**Tuning the density of AlGa (R-3m) by share of Ga replaced by Tl**

The question here is at which share of Ga replaced by Tl the density of AlGa (R-3m) comes within 0.200 g/cm³ of 5.872 g/cm³. I answered it with PBEsol calculations in GPAW 26.7.0. The answer has to come from runs at 0, 25, 50, 75 and 100 %, as I cannot run at any other setting.

My first run was at 0 %, and the result is 4.744 g/cm³.

My first run used a setting at one end of the range, and its value came out too low. That leaves only the settings on one side, so I ran 50 % next. It gives 6.828 g/cm³.

The linear estimate from the last two runs is about 27 %. I used 25 %, the nearest setting available, and it gives 5.865 g/cm³.

That result lies close enough to the target of 5.872 g/cm³, and the search stops after three runs.